This entry searches 12 films that contain zinc for a surface energy of 0.35 J/m², allowing a deviation of 0.05 J/m². Each candidate is calculated separately with SevenNet-0 in SevenNet 0.13.0.

Listed below is the mean nearest-neighbour distance of each candidate, as found in earlier calculations.

```
candidate         crystal structure    film  mean nearest-neighbour distance (Å)
Mg4ZnO5(010)                   Immm   4.2 Å                                 2.13
Mg2ZnCdO4(11-20)               R-3m   6.1 Å                                 2.05
Mg3Zn2O5(100)                  C2/m  13.1 Å                                 2.04
ScZnAlO4(11-20)                 R3m   6.4 Å                                 1.90
LuZnCuAs2(11-20)               P3m1   8.1 Å                                 2.52
Zn2CdSeS2(100)                 Imm2   4.0 Å                                 2.33
MgZn2O3(010)                   Imm2  14.5 Å                                 1.97
ZnSnO3(100)                    C2/m  18.9 Å                                 1.99
ZnCo3Si5(11-20)                P3m1   3.8 Å                                 2.29
HgZnTe2(110)                  I-42d   8.9 Å                                 2.68
CaZn2Sb2(10-11)               P-3m1   3.5 Å                                 2.78
MgZnNF(11-20)                 P-6m2   5.3 Å                                 1.95
```

Within films that contain zinc, earlier calculations show that a lower surface energy mostly accompanies a larger mean nearest-neighbour distance. Candidates are chosen with this in mind.

The first calculation concerns ScZnAlO4(11-20), and the result is 1.03 J/m². As the result exceeds the target, the next candidate should have a larger mean nearest-neighbour distance. ZnCo3Si5(11-20), with 2.29 Å, gives 1.21 J/m². The outcome for ZnCo3Si5(11-20) departs from what the mean nearest-neighbour distance would suggest, moving away from the target. With this in mind, the search is continued. Being too high, this result points to a crystal with a larger mean nearest-neighbour distance. The choice falls on CaZn2Sb2(10-11) (2.78 Å), which yields 0.34 J/m². Its value lies within the tolerance, and this crystal is accordingly the one that was sought. The search required three runs.